Out of 15 crystals of four elements, we want one whose volume per atom comes to 22.7 Å³, with a tolerance of 0.8 Å³. The volume per atom is computed with r2SCAN in VASP, one candidate after another.

For every candidate, the mean atomic mass is known beforehand and listed here.

```
candidate	mean atomic mass (u)
Sc2Al3In2N7 (R3m)	36
Cs2AgSbCl6 (Fm-3m)	71
La2YAlO6 (P-6m2)	49
BaSr2Hf3O9 (P-3m1)	66
BaNbNO2 (P4mm)	55
Cu2AgPSe4 (I-42m)	73
Al2In4Sb5As (P3m1)	100
ScGe3H3O6 (R3m)	28
Ga4SbAsP2 (R3m)	67
TaPbAsO6 (P312)	62
GaIn4As3N8 (P3m1)	54
Y6AlGaC2 (Fm-3m)	65
ScAlIn2N4 (I-4m2)	45
Si4GeSn2C3 (Cm)	46
W3MoSi7Ge (Pmm2)	76
```

Among crystals of four elements, a higher mean atomic mass mostly goes with a larger volume per atom, according to earlier results. That helps us decide which candidate to try.

We start with Sc2Al3In2N7, which gives 10.4 Å³. Too low. We pick Ga4SbAsP2, whose mean atomic mass is higher at 67 u, and obtain 22.9 Å³. With this result, the crystal we were after has been found.